### Which strain along [100] under uniaxial stress gives the wanted uniaxial stress for Nb2CN (Imma)

For Nb2CN (Imma), I need the strain along [100] under uniaxial stress that brings the uniaxial stress to -2.4 GPa, within 0.5 GPa. The runs use PBE in VASP. Runs are possible at -1, -0.5, +0.5 and +1 % only.

At -1 % the result is -5.4 GPa.
I need to correct a value that is too low. Given that more stretching needs more tensile stress, the setting to try is -0.5 %. It yields -2.4 GPa.
That is within the tolerance, so I stop here.